The question is which of 14 films with (11-20) faces that contain phosphorus reaches an electron affinity of 4.205 eV, to within 0.030 eV. Each candidate is calculated separately with PBE, using CP2K 2026.2.

Before choosing, we collect what is already known. Earlier calculations provide the band gap for each candidate:

| candidate | crystal structure | film | band gap (eV) |
|---|---|---|---|
| Cd4SbPCl2(11-20) | – | 9 Å, Sb at the surface | 0.63 |
| B2PN(11-20) | P3m1 | 8.7 Å | 0.89 |
| In2PN(11-20) | P3m1 | 7.8 Å | 0.65 |
| In2B2SbP3(11-20) | – | 7 Å, Sb at the surface | 0.38 |
| GaAuAsP(11-20) | R3m | 5.8 Å | 0.28 |
| In5As2P2N(11-20) | R3m | 8.3 Å | 0.73 |
| In2AsP(11-20) | R3m | 6.4 Å | 0.64 |
| AlB2AsP2(11-20) | P3m1 | 7.0 Å | 0.81 |
| Cd4BiPCl2(11-20) | – | 9 Å, Bi at the surface | 0.55 |
| Cd2PCl(11-20) | – | 9 Å, P at the surface | 0.81 |
| Al2PN(11-20) | P3m1 | 5.2 Å | 1.43 |
| In2SbP(11-20) | P3m1 | 4.4 Å | 1.67 |
| Al5As4P(11-20) | R3m | 8.0 Å | 1.24 |
| AlGaSbP(11-20) | P3m1 | 8.2 Å | 1.17 |

To decide which candidate to try, we use what is known about films with (11-20) faces that contain phosphorus. Earlier results show that those with a larger band gap mostly have a smaller electron affinity. First, In2SbP(11-20) is calculated. The result is an electron affinity of 3.651 eV. The result is below the target. The next choice is a crystal with a smaller band gap: B2PN(11-20), at 0.89 eV. It gives 3.838 eV. To raise the result, we choose a smaller band gap. The candidate In2B2SbP3(11-20) (0.38 eV) gives 4.219 eV. This crystal meets the target of 4.205 eV within the tolerance. The search ends here, after three runs.